The task is to find which of 16 crystals that contain rubidium has a longitudinal speed of sound of 3.265 km/s, to within 0.080 km/s. We work through the candidates one by one. The calculations use PBEsol in Quantum ESPRESSO 7.5. For each candidate, the mean nearest-neighbour distance is already known from earlier calculations. The table shows these values.

| candidate | structure | mean nearest-neighbour distance (Å) |
|---|---|---|
| CsRbSnF6 | P3m1 | 2.218 |
| CsRbI2 | P4/mmm | 3.741 |
| Cs3RbI4 | Im-3m | 3.872 |
| Cs2RbInF6 | Fm-3m | 2.386 |
| Rb2KTaO8 | I-42m | 1.854 |
| Rb2MoO4 | spinel | 2.080 |
| RbK3Br4 | Pm-3m | 3.309 |
| Cs2RbI3 | P-3m1 | 3.837 |
| CsRbF2 | P4/mmm | 2.896 |
| RbW3 | Fm-3m | 2.847 |
| RbK3F4 | Pm-3m | 2.692 |
| RbLi3I4 | Pm-3m | 3.232 |
| Rb3LiI4 | Pm-3m | 3.541 |
| Rb2MgC2O6 | R-3m | 1.645 |
| RbNa3Br4 | Pm-3m | 3.132 |
| CsRbTiF6 | P3m1 | 2.138 |

Earlier results for crystals that contain rubidium show a trend. Those with a larger mean nearest-neighbour distance mostly have a lower longitudinal speed of sound. I used this to choose the next candidate.

1. First we calculate CsRbTiF6. It gives 3.031 km/s.
2. This is too low. So we pick a crystal with a smaller mean nearest-neighbour distance: Rb2KTaO8, with 1.854 Å. It gives 3.344 km/s.

It meets the target within the tolerance. The search needed two runs to find this crystal.